We looked for a band gap of 0.902 eV, within 0.090 eV, among 13 crystals that contain nitrogen. One candidate at a time was calculated with PW91 in GPAW 26.7.0. The geometries come from an earlier relaxation with PBE. The following table lists the mean atomic mass, which is known for every candidate.

| candidate | structure | mean atomic mass (u) |
|---|---|---|
| Sc5AlIn2N8 | P3m1 | 37.09 |
| NaNO3 | R-3c | 17.00 |
| MnIr3N | Pm-3m | 129.12 |
| Al5In2BN8 | P3m1 | 30.46 |
| AlGaPN | R3m | 35.42 |
| AlGaIn2N4 | Aem2 | 47.80 |
| Li6Br3N | I4/m | 29.54 |
| Ga5SbAsPN2 | Cm | 60.43 |
| AlFePN | P3m1 | 31.95 |
| Sc2InN3 | P-3m1 | 41.13 |
| Mg3Si2SnN6 | P31m | 27.65 |
| GaN | wurtzite | 41.87 |
| GaInN2 | P4/mmm | 53.14 |

The search is guided by a trend seen in earlier results for crystals that contain nitrogen. In these, a higher mean atomic mass is mostly accompanied by a smaller band gap.

We started with Sc5AlIn2N8, which gave 1.496 eV. To lower the result, the next candidate needed a higher mean atomic mass. AlGaIn2N4, with 47.80 u, gave 0.831 eV. It is therefore the crystal that was looked for. The search required two runs.